Using VASP 6.6.1 and PBEsol, we look for the biaxial strain in the (0001) plane at which the calculated volume per atom of GaAlAs2 (P3m1) equals 23.319 Å³, allowing a deviation of 0.080 Å³. For this task, the runs have been set up at 0, +1.5, +3 and +4.5 % and at no other settings.

As a starting point we take 0 %, and the result is 22.798 Å³. Our current result is too low, and we know that stretching a crystal usually gives it more volume. This tells us which side of the range to search, and the next run, with +1.5 %, gives 23.341 Å³. This result is within the tolerance, which completes the search.